**A search among films that contain selenium for a prescribed ionisation energy**

The question addressed here is which of 11 films that contain selenium has an ionisation energy of 4.41 eV, within 0.05 eV. The ionisation energy is calculated with PBEsol in GPAW, one candidate at a time.

The table below gives, for each candidate, the mean nearest-neighbour distance from earlier calculations.

```
candidate,crystal structure,film,mean nearest-neighbour distance (Å)
CaSe(001),rock salt,5.9 Å,2.89
Hg3Te2Se(11-20),P3m1,9.0 Å,2.69
ZnCdSe2(11-20),P3m1,8.3 Å,2.45
MgCdSe2(11-20),R-3m,7.9 Å,2.60
CsKSe(110),half-Heusler,5.7 Å,3.26
ZnHg2Te2Se(100),Imm2,6.6 Å,2.61
PbSe(001),rock salt,15.2 Å,2.93
MgHg2SeS2(100),I-4m2,6.3 Å,2.49
Cd3Te2Se(100),Imm2,9.0 Å,2.65
InAgSe2(110),I-42d,10.7 Å,2.56
Zn3TeSeS(11-20),P3m1,6.0 Å,2.37
```

In earlier results for films that contain selenium, the mean nearest-neighbour distance and the ionisation energy mostly move in opposite directions: a larger mean nearest-neighbour distance goes with a lower ionisation energy. This is used to select candidates.

The first crystal calculated is ZnHg2Te2Se(100), with the result 5.04 eV. As the value exceeds the target, the next candidate is chosen with a larger mean nearest-neighbour distance. This is CaSe(001) (2.89 Å), which yields 4.94 eV. With the value too high, PbSe(001) is chosen next for its larger mean nearest-neighbour distance of 2.93 Å. Its result is 4.42 eV. The result matches the target of 4.41 eV, so this is the crystal that was looked for.